Choosing the strain along [010] under uniaxial stress for a set transverse strain in Ga4AsP3 (Cm)

The task is to find the strain along [010] under uniaxial stress at which Ga4AsP3 (Cm) has a transverse strain of 0.4 %, within 0.1 %. The calculations use PBE in VASP 6.6.1. The available settings are limited to -3, -1.5, +1.5 and +3 %.

The search begins at +3 %, which gives -0.6 %. So far the value is too low. It is known that a crystal that is stretched in one direction usually shrinks across it. This points to -1.5 % as the next setting. The result is 0.3 %. The result is close enough to the target. No further runs are needed.